My goal was a change in volume per atom of −2.406 % for Al2NiRh (P4/mmm), within 0.100 %, by adjusting the pressure. I did the calculations in VASP 6.6.1 at the PBE level. Runs are possible only at 1.5, 3, 4.5 and 6 GPa.

I began with 6 GPa, which gave −3.135 %. The value from my first run was too low, and that run had used the last setting available in that direction. That left one side only, so I tried 4.5 GPa and got −2.400 %. That falls within the tolerance, so I did not need further runs. It took two runs in all.